Using LDA in PySCF, I search for the strain along the line at right angles to a shortest lattice vector under uniaxial stress at which the band gap of Bi4Te3S3 (single layer) equals 0.888 eV, within 0.008 eV. Before these calculations, I relaxed the crystal structures with PBEsol. For this question, I am limited to 0, +1, +2 and +3 %.

A run at 0 % comes first, and it yields 0.989 eV. At the extreme setting I started from, the result was too high. With just one direction left open, +2 % is next, and it gives 0.891 eV. This result, 0.891 eV at +2 %, is within the tolerance, so the search ends after two runs.